Which of these 14 crystals of two elements has a longitudinal speed of sound of 2.8 km/s, to within 0.1 km/s? We find out by calculating candidates one after another with PBE+D3 in CP2K.

For each candidate, the mean nearest-neighbour distance from earlier calculations is listed below.

<table>
<tr><th>candidate</th><th>mean nearest-neighbour distance (Å)</th></tr>
<tr><td>NaCl (rock salt)</td><td>2.84</td></tr>
<tr><td>Ba2S3 (I4_1md)</td><td>2.72</td></tr>
<tr><td>Ag2S (Pn-3m)</td><td>2.34</td></tr>
<tr><td>AgCl (rock salt)</td><td>2.77</td></tr>
<tr><td>LaIn3 (Cu3Au type)</td><td>3.36</td></tr>
<tr><td>BAs (zinc blende)</td><td>2.08</td></tr>
<tr><td>AgI (rock salt)</td><td>3.06</td></tr>
<tr><td>ZnO (wurtzite)</td><td>2.00</td></tr>
<tr><td>InN (zinc blende)</td><td>2.18</td></tr>
<tr><td>SrTl (CsCl type)</td><td>3.54</td></tr>
<tr><td>LaPb3 (Cu3Au type)</td><td>3.49</td></tr>
<tr><td>CdO (rock salt)</td><td>2.39</td></tr>
<tr><td>ZnO (P4_2/mnm)</td><td>1.96</td></tr>
<tr><td>LiCl (rock salt)</td><td>2.55</td></tr>
</table>

Among crystals of two elements, those with a larger mean nearest-neighbour distance mostly have a lower longitudinal speed of sound, judging by earlier results. That shapes which candidate we try. Our first run is on NaCl, which gives 4.6 km/s. The result is above target, so a larger mean nearest-neighbour distance is called for. LaPb3 has 3.49 Å and comes out at 2.7 km/s. This is the crystal we were looking for, so the search stops after two runs.